Among 10 crystals that contain tin, we look for one with a bulk modulus of 20.99 GPa, within 5.00 GPa. Each candidate is calculated in turn, using PET-OMat-S in UPET.

Earlier calculations give the following values of mean nearest-neighbour distance for the candidates.

| candidate | structure | mean nearest-neighbour distance (Å) |
|---|---|---|
| HfGe2Sn | R3m | 2.67 |
| Si3Ge2SnN8 | C2 | 1.78 |
| CsSnCl3 | cubic perovskite | 3.05 |
| Ni3Sn3Sb | Cm | 2.60 |
| SiGe8SnC2 | Cm | 2.22 |
| SiGe4Sn3C8 | Fmm2 | 2.01 |
| Si7Ge4Sn3 | Cm | 2.45 |
| Cs2SnPCl | P-6m2 | 3.15 |
| CuAg3Sn2 | Immm | 2.83 |
| NiCuAuSn | Pmm2 | 2.67 |

In earlier results for crystals that contain tin, candidates with a larger mean nearest-neighbour distance have mostly had a lower bulk modulus, which points the search in a useful direction.

We calculate CuAg3Sn2 first and obtain 71.18 GPa. To bring the value down, we pick Cs2SnPCl, whose mean nearest-neighbour distance of 3.15 Å is larger. This yields 17.90 GPa. That matches 20.99 GPa within the tolerance, so this crystal is the one sought, found after two runs.